### The biaxial strain in the (111) plane required for a prescribed volume per atom in FeSi (P2_13)

Using the chgnet package at the CHGNet 0.3.0 level, I search for the biaxial strain in the (111) plane that brings the volume per atom of FeSi (P2_13) to 10.909 Å³, with a tolerance of 0.010 Å³. I could only run calculations at -0.5, 0, +0.5 and +1 %, so the answer is restricted to these settings.

I begin at +0.5 %, where I find 11.000 Å³. At this point my result was too high. It is known that stretching a crystal usually gives it more volume, so the next setting I chose was -0.5 %, and it yielded 10.889 Å³. I take 0 % next, between -0.5 % and +0.5 %, whose results lie on either side of the target. It gives 10.940 Å³. No setting met the target. The target of 10.909 Å³ lies between the results for -0.5 % and 0 %, which are neighbouring settings, but neither result is within the tolerance. The closest is -0.5 %, with 10.889 Å³. A linear interpolation between the two suggests the target would be reached at about -0.30 %.